MACE-MPA-0+D3(BJ) calculations in MACE are used to identify, among 11 crystals that contain aluminium, a crystal whose shear modulus equals 36.1 GPa within 2.0 GPa. One candidate is calculated at a time. The following table lists the candidates together with their formation energy, taken from earlier calculations.

| candidate | structure | formation energy (eV/atom) |
|---|---|---|
| Al5SbAs2P2 | R3m | −0.38 |
| Al3Ga2InAs4P2 | P1 | −0.38 |
| Al3In3Sb2As2P2 | Cm | −0.23 |
| Al3BiAs2 | Imm2 | −0.18 |
| Li3Al2GaS6 | C2 | −1.09 |
| Al3BP2N2 | P-4m2 | −0.84 |
| Al3AsP2 | Cc | −0.53 |
| AlGaCu2O4 | Pnnm | −1.85 |
| Al2GeO5 | Pnma | −2.72 |
| LaAlTe3 | P3m1 | −0.82 |
| Zn2Al2CdO6 | R3m | −2.14 |

Among crystals that contain aluminium, a lower shear modulus has mostly been found together with a higher formation energy in earlier work. The selection is guided accordingly. Al3BP2N2 is calculated first and gives 71.7 GPa. The value exceeds the target, so a candidate with a higher formation energy is chosen. For Al3BiAs2 (−0.18 eV/atom), 26.4 GPa is obtained. As the result is too low, Al3AsP2 is calculated next, its formation energy of −0.53 eV/atom being lower. It yields 41.5 GPa. Since this result is too high, a crystal with a higher formation energy is selected next: Al3Ga2InAs4P2, with −0.38 eV/atom, which gives 36.8 GPa. The target of 36.1 GPa is thus met by this crystal, and no further candidates were examined.